The target is a density of 3.15 g/cm³, with a tolerance of 0.30 g/cm³, among 10 crystals of three elements. Each candidate is calculated separately with MS2 in GPAW. The mean atomic mass is already known for every candidate and is listed below.

```
candidate,structure,mean atomic mass (u)
Al3AsP2,P3m1,36
Ca3GeO,Pm-3m,42
Cd2PbSe3,I-4m2,111
NbRhPb,half-Heusler,134
LiRhO2,R-3m,35
In2SbAs,P3m1,107
HfNiSn,half-Heusler,119
Hf3CN2,P-3m1,96
Cs2SiF6,Fm-3m,45
ZrNiSn,half-Heusler,90
```

Among crystals of three elements, a higher mean atomic mass has mostly gone with a higher density in earlier results, so the next candidate is chosen accordingly.

The first candidate is HfNiSn, with a density of 10.76 g/cm³. The result is above the target, so I moved to a crystal with a lower mean atomic mass, namely Ca3GeO at 42 u. It gives 3.30 g/cm³. This is close enough to 3.15 g/cm³, and the search ends here after two runs.